### Searching crystals that contain tungsten for a given elastic constant C33

The task is to pick from 14 crystals that contain tungsten the one whose elastic constant C33 comes within 20 GPa of 478 GPa. Calculations with PBE in the unnamed plane-wave code are run for one candidate at a time.

Earlier calculations give the volume per atom of each candidate, as listed in the table below.

```json
[
  {"candidate": "W2SiC", "structure": "P4/mmm", "volume per atom (Å³)": 13.213},
  {"candidate": "WSiGe", "structure": "I4mm", "volume per atom (Å³)": 14.542},
  {"candidate": "NbCr2WN2", "structure": "P4/nmm", "volume per atom (Å³)": 10.990},
  {"candidate": "Ta2WN3", "structure": "P-62m", "volume per atom (Å³)": 11.363},
  {"candidate": "WO3", "structure": "P6/mmm", "volume per atom (Å³)": 15.294},
  {"candidate": "TaWSe8", "structure": "P422", "volume per atom (Å³)": 23.046},
  {"candidate": "WGe2", "structure": "I4/mmm", "volume per atom (Å³)": 15.439},
  {"candidate": "WSn2", "structure": "P6_422", "volume per atom (Å³)": 19.929},
  {"candidate": "AlW2", "structure": "P4_2/mnm", "volume per atom (Å³)": 15.406},
  {"candidate": "Li6WSnS8", "structure": "P-42m", "volume per atom (Å³)": 28.147},
  {"candidate": "NbCrW2P2", "structure": "P4mm", "volume per atom (Å³)": 14.615},
  {"candidate": "TaW2N3", "structure": "P-6m2", "volume per atom (Å³)": 10.527},
  {"candidate": "WMo3N4", "structure": "P-6m2", "volume per atom (Å³)": 10.146},
  {"candidate": "TaWS8", "structure": "P422", "volume per atom (Å³)": 18.791}
]
```

Earlier results for crystals that contain tungsten show that volume per atom and elastic constant C33 mostly move in opposite directions, so that a larger volume per atom tends to go with a smaller value of elastic constant C33. We use this to guide the choice among the candidates.

1. The first candidate is Li6WSnS8, and its elastic constant C33 comes out as 20 GPa.
2. We are below the target and therefore move to a smaller volume per atom. For WGe2, at 15.439 Å³, we find 353 GPa.
3. A linear estimate from the last two points places the target at a volume per atom of roughly 10.669 Å³. We therefore take TaW2N3 (10.527 Å³), the nearest of those left, and obtain 694 GPa.
4. If the last two results are joined by a straight line, the target falls at a volume per atom of about 13.638 Å³. The remaining candidate closest to this is W2SiC, with 13.213 Å³, and we find 487 GPa.

The result meets the condition, so this is the crystal sought, found after four runs.